At which biaxial strain in the (001) plane does the volume per atom of Zn3Pt3Ge2 (Pm) reach 15.558 Å³, within 0.006 Å³? We answer this with PBEsol calculations in the unnamed plane-wave code. The calculations can be run at -2.4, -1.6, -0.8 and 0 % and at no other settings.

The first run, at 0 %, gives 15.593 Å³.

The current result is too high, and stretching a crystal usually gives it more volume. The search therefore moves to -1.6 % and obtains 15.521 Å³.

The last two runs, joined by a straight line, point to about -0.78 %. The closest setting we can use is -0.8 %, giving 15.562 Å³.

This matches the target of 15.558 Å³ within tolerance. The search stops after three runs.